Among 11 elemental crystals, the one sought has an elastic constant C12 of 16 GPa, allowing 2 GPa. Its elastic constant C12 is obtained candidate by candidate with PET-OMAD-S in UPET.

From earlier calculations, the volume per atom of every candidate is already known:

```
candidate  structure  volume per atom (Å³)
Sn            P6/mmm                  26.7
Mg            I4/mmm                  22.4
W                bcc                  15.7
Sn          I4_1/amd                  26.8
Sr               fcc                  52.0
Al               fcc                  16.2
Sb             Pm-3m                  28.7
Li               hcp                  20.3
Mg               hcp                  22.4
Ge             Pm-3m                  18.9
Ca               fcc                  40.5
```

For elemental crystals, earlier results show that the elastic constant C12 is mostly lower where the volume per atom is larger. This rule guides which candidate comes next.

1. For Mg (I4/mmm), the first candidate, the calculation gives 36 GPa.
2. Since the result exceeds the target, Sn (P6/mmm) follows, its volume per atom being larger at 26.7 Å³. The result is 66 GPa.
3. Sn (P6/mmm) does not follow the rule of thumb: its result lies further from the target. The volume per atom is only part of the picture. With the result too high, Ca is chosen for its larger volume per atom of 40.5 Å³. It returns 15 GPa.

This crystal matches the target of 16 GPa and is the one that was looked for. The search ends after three runs.